Matching a required volume per atom within crystals that contain vanadium

To find a volume per atom of 9.1 Å³ within 0.3 Å³ among 15 crystals that contain vanadium, the candidates are calculated one by one with MACE-MPA-0 in MACE. Each candidate's mean atomic mass is known in advance and appears in the following table.

```
candidate         structure  mean atomic mass (u)
Ta2VAl9                Fmmm                 54.64
V3Al3N8                 P-6                 24.70
HfV               CsCl type                114.72
Ti4VN5                 R-3m                 31.24
TaVN2                 P-3m1                 64.98
V2MnFe               P4/mmm                 53.17
V2O3                   R-3c                 29.98
YV2InO8                 I-4                 36.13
V6OsGe                 Pm-3                 71.06
TiTa2VC2               P3m1                 80.79
BaVO3      cubic perovskite                 47.25
HfTi2VO8               P422                 37.76
V2MnCoAs2               R3m                 60.93
K2TaVO6                P4mm                 40.61
V4GeSn3                  Cm                 79.07
```

Among crystals that contain vanadium, a higher mean atomic mass mostly goes with a larger volume per atom, according to earlier results. The search makes use of this.

The search starts with V2MnFe, whose volume per atom comes out as 11.8 Å³.

The result lies above the target. The search therefore moves to Ti4VN5, whose mean atomic mass is lower at 31.24 u, and obtains 9.3 Å³.

This is the crystal that was looked for, and the search ends.